The question is which of 11 crystals of space group Cmmm has a degree of spin polarisation near the Fermi level of 97.89 %, within 3.00 %. The degree of spin polarisation near the Fermi level is calculated with PBE in SIESTA 5.4.2, one candidate at a time. The crystal structures were relaxed beforehand with PBEsol, not with the method used for these values. For each candidate the mean atomic mass is already available:

```
candidate  mean atomic mass (u)
FeCoNi2                      58
TaMn3Zn4                     76
TiTaO4                       49
MnCrO4                       28
TiVO4                        27
FeCo3                        58
MnMo                         75
Fe5Ni                        56
Fe7Pt                        73
CoCu                         61
VCrO4                        28
```

What helps in picking candidates is that, for crystals of space group Cmmm, earlier results mostly pair a higher mean atomic mass with a lower degree of spin polarisation near the Fermi level.

1. First up is Fe7Pt, with a degree of spin polarisation near the Fermi level of 19.83 %.
2. To bring the value up, the next candidate needs a lower mean atomic mass. That is TiVO4, with 27 u, which gives 99.72 %.

TiVO4 gives 99.72 %, which meets the target of 97.89 %, in two runs.